## Adjusting biaxial strain in the (001) plane to set the density of HfWO5 (Pm)

The aim is to find the biaxial strain in the (001) plane at which the density of HfWO5 (Pm) equals 8.301 g/cm³ to within 0.020 g/cm³. Calculations were performed with r2SCAN in VASP. Calculations are available only at -1, 0, +1 and +2 %.

The search starts at 0 %, with a result of 8.193 g/cm³.

It is known that stretching a crystal usually lowers its density. As the value so far is too low, the next run used -1 % and yielded 8.306 g/cm³.

This meets the target within the tolerance, so the search terminates.

An interpolation between the runs gives about -0.96 % as the setting for exactly 8.301 g/cm³.